The task is to find, among 12 crystals of four elements, a crystal whose effective electron mass is 0.86 mₑ to within 0.05 mₑ. Candidates are computed one by one with PBEsol in VASP.

We already have the band gap for each candidate from previous calculations:

```
candidate	band gap (eV)
Al5Sb3AsP (Cm)	0.7
Mg2ZnCd3Te6 (P31m)	1.2
Mg2Pb3SeS4 (Imm2)	0.7
NaZr2BiO6 (Pmm2)	3.1
Al3GaCu4O8 (C2/m)	1.7
Sr2TaGaO6 (P4/mcc)	3.2
Zn12Te10SeS (P1)	1.1
LaCuTeO (P4/nmm)	1.1
MgPb3Te2Se2 (R3m)	0.4
Na2LiBr2Cl (P3m1)	4.3
Cs5Rb6NaO12 (Pmm2)	1.4
MgAl4PbO8 (F-43m)	2.0
```

The choice is guided by what earlier results show for crystals of four elements, namely that a larger band gap mostly comes with a larger effective electron mass. We calculate Al5Sb3AsP first and obtain 0.37 mₑ. Since this falls short, we choose a candidate with a larger band gap, namely MgAl4PbO8 (2.0 eV). Its result is 1.79 mₑ. That is too high, so next we take a crystal with a smaller band gap: Zn12Te10SeS, whose band gap is 1.1 eV. It gives 0.09 mₑ. The linear estimate from the last two results places the target near a band gap of 1.5 eV. The closest remaining candidate is Cs5Rb6NaO12, at 1.4 eV, which yields 0.83 mₑ. That matches 0.86 mₑ within the tolerance, so this crystal is the one sought, found after four runs.